The question is at which biaxial strain in the (001) plane the maximum zone-centre phonon frequency without LO shift of CsCdCl3 (cubic perovskite) reaches 245.76 cm⁻¹, within 2.00 cm⁻¹. I answered it with SevenNet-0+D3(BJ) calculations in SevenNet 0.13.0. We can run the calculations at 0, +1.5, +3 and +4.5 % and at no other setting.

The first run is at +1.5 % and gives 221.32 cm⁻¹. This falls short of the target. A second run at +4.5 % is needed to see which way to move, and it gives 245.38 cm⁻¹. This is close enough to 245.76 cm⁻¹, and the search ends after two runs.